Dependence of the density of states near the Fermi level of Ta6Fe7 (R-3m) on share of Ta replaced by Nb

Calculations with PBEsol, performed in VASP, were used to establish at which share of Ta replaced by Nb the density of states near the Fermi level of Ta6Fe7 (R-3m) came to 1.085 states/eV per atom within a tolerance of 0.004 states/eV per atom. Only the settings 0, 16.7, 50, 83.3 and 100 % were accessible to the calculations.

The first run, at 0 %, gave 1.076 states/eV per atom.

Since the first run already lay at an end of the range and fell below the target, the remaining choices lay on a single side. The search moved to 16.7 %, where the result was 1.095 states/eV per atom.

Between the neighbouring settings 0 % and 16.7 % the value passed the target of 1.085 states/eV per atom, yet both results remained outside the tolerance. Setting 0 % gave the closest value, 1.076 states/eV per atom, and a straight line through the two results reached the target near 8 %.